Calculations with PBEsol in VASP determine the biaxial strain in the (001) plane at which the strain normal to the plane of ZnCuAs (half-Heusler) comes to -3.469 %, within 0.300 %. Calculations are available only at -2, -1, +1 and +2 %.

First run: -1 %, with 1.653 %.
With the value too high and given that a crystal that is stretched in a plane usually gets thinner across it, the next run uses +1 %. It gives -1.761 %.
By a straight line through the last two results, the target lies at about +2.0 %. Run at the nearest setting, +2 %: -3.422 %.
The target -3.469 % is met within the tolerance, which ends the search after three runs.